Calculations with PBEsol, run in VASP, are used to locate the pressure at which the density of CoNiAsP (Pmm2) comes to 7.85 g/cm³, with a tolerance of 0.03 g/cm³. Calculations are available at 0, 4, 8 and 16 GPa and at no other settings.

The search opens with a run at 0 GPa, which gives 7.31 g/cm³. The value so far is too low. Since pressure raises the density, the next setting is 4 GPa, which gives 7.47 g/cm³.

According to a straight line through the two most recent results, the target lies at about 13.5 GPa. Since the nearest setting available is 16 GPa, the next run is made there and gives 7.87 g/cm³. This lies within the tolerance of the target, and the search ends after three runs.

The complete sequence of runs, as carried out, is summarised in the following table.

```json
[
  {"pressure (GPa)": 0, "density (g/cm³)": 7.31},
  {"pressure (GPa)": 4, "density (g/cm³)": 7.47},
  {"pressure (GPa)": 16, "density (g/cm³)": 7.87}
]
```